Matching a target maximum zone-centre phonon frequency without LO shift within crystals of space group P4/mmm

The search covers 10 crystals of space group P4/mmm. The goal is a maximum zone-centre phonon frequency without LO shift of 560.3 cm⁻¹ within 20.0 cm⁻¹, calculated for each candidate in turn with MACE-MPA-0 in MACE 0.3.16.

The table below lists the mean nearest-neighbour distance of each candidate, taken from earlier calculations.

| candidate | mean nearest-neighbour distance (Å) |
|---|---|
| Ba2VSiO6 | 2.071 |
| SrZrAl2O6 | 1.996 |
| CaTiTeO2 | 2.341 |
| WGeO4 | 2.137 |
| ScAlGa2O6 | 2.051 |
| Sr2NbGaO6 | 2.129 |
| Cs2NbSbO6 | 2.254 |
| La2HgSnO6 | 2.215 |
| TiAl2Cu | 2.718 |
| LuTiSO2 | 2.180 |

Among crystals of space group P4/mmm, those with a larger mean nearest-neighbour distance mostly have a lower maximum zone-centre phonon frequency without LO shift in earlier results, and this guides our choice.

You start with LuTiSO2, which gives 522.9 cm⁻¹. The result lies below the target. You move to a smaller mean nearest-neighbour distance and pick Sr2NbGaO6 (2.129 Å), which yields 699.1 cm⁻¹. The last two points suggest, on a straight line, a mean nearest-neighbour distance of roughly 2.169 Å. Among the remaining crystals WGeO4 is closest, at 2.137 Å. Its result is 551.8 cm⁻¹. That matches the target of 560.3 cm⁻¹, and the search ends after three runs.